Here it is shown how one of 12 crystals of space group C2/c that contain oxygen can be found with a minimum direct gap within 0.10 eV of 3.30 eV. Each calculation is made with PBE in CP2K and covers a single candidate. The structures were not relaxed in these calculations. They had already been relaxed with PBEsol. The following table lists the mean atomic mass of each candidate, which is already known.

```
candidate	mean atomic mass (u)
KSbO2	48.2
Y2GeO5	41.3
MgH2SeO5	20.6
Zn2Te3O8	49.4
Sr2TeO5	47.9
LaNbO4	49.3
Li2HfO3	40.1
CaZnSi2O6	25.8
CsSbO2	71.7
RbSbO2	59.8
SrC2N2O2	24.5
Ca2TeO5	36.0
```

From earlier results it is known that, for crystals of space group C2/c that contain oxygen, the minimum direct gap is mostly smaller when the mean atomic mass is higher. This rule, which is limited to crystals of space group C2/c that contain oxygen, is followed here. To begin with, the minimum direct gap of MgH2SeO5 is calculated. It is 3.70 eV. The value is too high. The next candidate is therefore CaZnSi2O6, whose mean atomic mass of 25.8 u is higher, and 4.35 eV is found for it. The result for CaZnSi2O6 has moved away from the target, against the rule of thumb. So mean atomic mass is not all that counts, and the search is continued. A higher mean atomic mass should bring the value down, so Li2HfO3 is chosen, with 40.1 u. Its result is 4.58 eV. The rule of thumb does not hold for Li2HfO3: its result has moved away from the target. Other factors besides mean atomic mass must play a part, and the search is continued. A higher mean atomic mass should bring the value down, so RbSbO2 is chosen, with 59.8 u. Its result is 2.17 eV. A linear estimate from the last two results gives a mean atomic mass of about 50.6 u for the target. Among those left, Zn2Te3O8 is nearest with 49.4 u. It gives 3.25 eV. This crystal is therefore the one that was looked for, and the search is complete.